At which biaxial strain in the (110) plane does the volume per atom of BaTiO3 (cubic perovskite) reach 12.32 Å³, within 0.04 Å³? Calculations with SevenNet-0 in SevenNet answer this. Only the values -4.5, -3, -1.5 and 0 % can be sampled in the calculations.

The first run, at -3 %, gives 12.61 Å³. The value is too high at this point. We moved to -4.5 %, since stretching a crystal usually gives it more volume. The new value is 12.34 Å³. This result lies close enough to the target of 12.32 Å³. The search stops after two runs.